Finding the pressure that gives In2Ag2Si (Cm) the density we want

We want to find the pressure at which In2Ag2Si (Cm) has a density of 8.92 g/cm³, give or take 0.07 g/cm³. To get there, we run PBEsol in VASP. We can only run it at 0, 4, 8 and 16 GPa, so those are the settings to pick from.

First try: 0 GPa, which gives 8.04 g/cm³. The value so far is too low, and we know that pressure raises the density. That points us to 4 GPa, which gives 8.55 g/cm³.

If you draw a straight line through the last two points, it reaches the target near 6.9 GPa. So we go to 8 GPa, the closest available, and get 8.87 g/cm³. That's within the tolerance of the target, so we can stop here.

Here are all the runs from above, in the order we did them.

| pressure (GPa) | density (g/cm³) |
|---|---|
| 0 | 8.04 |
| 4 | 8.55 |
| 8 | 8.87 |